This entry seeks, among 8 sheets that contain indium, one with an ionisation energy of 6.3 eV, within 0.1 eV. The ionisation energy is calculated for one candidate at a time with LDA in VASP. The geometries used here come from an earlier relaxation with PBE+D3(BJ). Known values of the band gap from earlier calculations are collected for all candidates here.

| candidate | form | band gap (eV) |
|---|---|---|
| GaInS2 | 2 layers | 1.38 |
| GaInSe2 | 4 layers | 0.56 |
| GaInSeS | 3 layers | 0.79 |
| InS | parallel, S over In | 1.21 |
| InBrO | 2 layers | 2.04 |
| In2NCl | single layer | 0.96 |
| GaInTeSe | 2 layers | 0.75 |
| InSe | single layer | 1.53 |

Among sheets that contain indium, a larger band gap has mostly gone with a higher ionisation energy in earlier results, and the search uses this to choose.

The search opens with GaInSeS, whose ionisation energy comes out as 5.9 eV. With the result too low, InS is chosen for its larger band gap of 1.21 eV. It returns 6.3 eV. Here the crystal that was looked for is found, and no further candidates are needed.